The formation energy of crystals that contain zirconium and the search for a specified value

The task is to identify which of 10 crystals that contain zirconium has a formation energy of −2.9202 eV/atom, within 0.1000 eV/atom. The formation energy is calculated with PBEsol in VASP 6.6.1, one candidate at a time.

Earlier calculations provide the mean nearest-neighbour distance for every candidate, as given in the following table.

| candidate | structure | mean nearest-neighbour distance (Å) |
|---|---|---|
| ZrHf3O8 | C2/c | 2.056 |
| ZrCoMoSi2 | I-4m2 | 2.459 |
| ZrTiO4 | I-4m2 | 1.980 |
| ZrHf2V2Se10 | R3m | 2.691 |
| ZrTiNi2 | Pm | 2.560 |
| Ba2SrZr3O9 | P4/mmm | 2.250 |
| ZrSi3O8 | R3m | 1.642 |
| Zr3TaSi3Ge | Pmm2 | 2.670 |
| ZrTi2NbO8 | I-4m2 | 1.851 |
| Zr2HfTaNb4W4 | Pmm2 | 2.820 |

The choice of candidates is guided by earlier results for crystals that contain zirconium, in which a larger mean nearest-neighbour distance mostly accompanies a higher formation energy.

ZrCoMoSi2 is calculated first. Its formation energy is −0.4940 eV/atom.

This is too high, so a crystal with a smaller mean nearest-neighbour distance is taken next. The choice is ZrTi2NbO8, with a mean nearest-neighbour distance of 1.851 Å, and it gives −2.9730 eV/atom.

It is thus the crystal that was sought, and the search ends here.